## Tuning the Fermi velocity of HfN (zinc blende) by biaxial strain in the (110) plane

To find the biaxial strain in the (110) plane at which the Fermi velocity of HfN (zinc blende) comes to 7.425 ×10⁵ m/s within 0.008 ×10⁵ m/s, we ran PW91 calculations in FLEUR MaX-R8.1. All calculations started from structures that had been relaxed with PBEsol. The possible settings were -1, 0, +1 and +2 %, and runs were restricted to these.

A first run was made at +2 % and gave 7.296 ×10⁵ m/s.

After the first run at the end of the range gave too low a value, the only settings left were on one side of it. We ran 0 % next. The result was 7.426 ×10⁵ m/s.

That result met the target of 7.425 ×10⁵ m/s, and no further runs were made.